For GaP (zinc blende), we want a maximum gap near the Fermi level of 2.135 eV (within 0.060 eV) and ask which share of P replaced by Bi gives it. Calculations with HSE06 in VASP 6.6.1 were used to find out. Our choice was restricted to the settings we could actually run, which were 0, 3.7, 6.25 and 12.5 %.

The first run, at 6.25 %, gives 1.851 eV. The result is too low. With only one point the direction is unclear, so we checked 0 % as well: 2.355 eV. The linear estimate from the last two runs is about 2.7 %. We used 3.7 %, the nearest available setting, which gives 2.150 eV. This is close enough to 2.135 eV, and we are done after three runs.

Here are all of the runs from this section, listed in the order they were carried out.

| share replaced (%) | max. gap near the Fermi level (eV) |
|---|---|
| 6.25 | 1.851 |
| 0 | 2.355 |
| 3.7 | 2.150 |